Calculations with WC in SIESTA 5.4.2 serve to find the strain along [001] under uniaxial stress at which the mean nearest-neighbour distance of K2Te (antifluorite) equals 3.5249 Å within 0.0010 Å. Runs could be performed at -1, 0, +1 and +2 % and at no other settings.

Starting at 0 %, the result is 3.5157 Å. It is known that stretching a crystal usually moves its atoms apart. As the current value is too low, the next run uses +2 % and gives 3.5275 Å.

The target lies between the results at 0 % and +2 %, so the next run is at +1 %, between them. It gives 3.5216 Å. The target of 3.5249 Å lies between the results for the neighbouring settings +1 % and +2 %, yet neither comes within the tolerance. The closer is +2 %, with 3.5275 Å, and a straight line between the two results reaches the target at about +1.6 %.

In order of execution, the runs are as follows.

| strain (%) | mean nearest-neighbour distance (Å) |
|---|---|
| 0 | 3.5157 |
| 2 | 3.5275 |
| 1 | 3.5216 |